### Picking a crystal by band gap from crystals that contain indium

Among 10 crystals that contain indium, I want the one whose band gap comes to 0.83 eV within 0.07 eV. The band gap is calculated with LDA in CP2K, candidate by candidate. Before these calculations I had relaxed all crystal structures with PBEsol.

The mean atomic mass of each candidate, known before the search:

| candidate | structure | mean atomic mass (u) |
|---|---|---|
| AlGaInN3 | Cm | 42.26 |
| InCuAgSn | Pmn2_1 | 101.24 |
| Ti2InC | P6_3/mmc | 55.64 |
| Mg3In2GeO8 | Cm | 35.94 |
| Al5In2SbAsP5 | Cm | 51.15 |
| GaInSbAs | P3m1 | 95.31 |
| Mn2InB2 | Cmmm | 49.26 |
| Sc3InO6 | Pc | 34.57 |
| GaInP2 | Pmn2_1 | 61.62 |
| GaIn3O6 | R3 | 51.02 |

My choice follows earlier results for crystals that contain indium, in which a higher mean atomic mass mostly came with a smaller band gap. Run 1 is InCuAgSn, giving 0.00 eV. Since the value is too low, I pick GaInSbAs, whose mean atomic mass is lower at 95.31 u. Result: 0.00 eV. Too low, so next a crystal with a lower mean atomic mass: GaInP2, at 61.62 u. It gives 0.77 eV. This is the crystal I was looking for, and the search ends after three runs.